Screening crystals that contain tin for a specified minimum direct gap

Exercise: which of 12 crystals that contain tin has a minimum direct gap of 1.1 eV, within 0.1 eV? The minimum direct gap is calculated with MS2 in GPAW 26.7.0, one candidate at a time. Before these calculations, the crystal structures were relaxed with r2SCAN.

The table below lists the mean atomic mass of each candidate, known in advance.

| candidate | structure | mean atomic mass (u) |
|---|---|---|
| Cs2GeSnCl6 | Pm | 67.0 |
| HfSnC2 | P-4m2 | 80.3 |
| Tl2SnBiAsS6 | P3 | 91.2 |
| SnSiO4 | P321 | 35.1 |
| SrAl2SnO6 | I-42m | 35.6 |
| K2SnF6 | Fm-3m | 34.5 |
| Tl2SnF6 | Fm-3m | 71.3 |
| SnO2 | fluorite | 50.2 |
| Sn3P4 | P-43m | 68.6 |
| SiSn | wurtzite | 73.4 |
| Si2GeSnO8 | C2 | 31.3 |
| CdSnTe2 | R3m | 121.6 |

Guide: in earlier results for crystals that contain tin, the minimum direct gap is mostly smaller where the mean atomic mass is higher. Candidate 1 is Sn3P4, which gives 1.3 eV. The result is above the target, so we move to a higher mean atomic mass and take Tl2SnF6, at 71.3 u. Result: 4.5 eV. The value for Tl2SnF6 is further off than before, against the rule of thumb. Mean atomic mass is not all that matters, and the search continues. To bring the value down, we choose a higher mean atomic mass. CdSnTe2 has 121.6 u and gives 1.1 eV. This is the crystal sought, found after three runs.